# Formation energy screening across crystals of space group C2/m

Question: which of 12 crystals of space group C2/m has a formation energy of −2.18 eV/atom, within 0.07 eV/atom? The formation energy is calculated with PBEsol in VASP, one candidate at a time. The mean nearest-neighbour distance of each candidate, known from earlier calculations, is listed below.

| candidate | mean nearest-neighbour distance (Å) |
|---|---|
| AlFeBi2O6 | 1.97 |
| CrAgS2 | 2.34 |
| ZnGe2O3 | 2.00 |
| MgBi2O6 | 2.03 |
| V3RuO8 | 1.90 |
| Al6Sn | 2.85 |
| CdPbTe2 | 3.07 |
| KHgTe | 3.04 |
| W5Mo | 2.73 |
| TaNb2W3 | 2.74 |
| Ag3W5 | 2.62 |
| Na7LiO4 | 2.15 |

Among crystals of space group C2/m, a larger mean nearest-neighbour distance mostly goes with a higher formation energy, according to earlier results. The choice of the next candidate follows this trend.

TaNb2W3 is taken first. Result: −0.07 eV/atom.

Too high. Moving to a smaller mean nearest-neighbour distance, V3RuO8 (1.90 Å) is calculated next and gives −2.15 eV/atom.

With a deviation from −2.18 eV/atom inside the tolerance, this crystal is the one sought.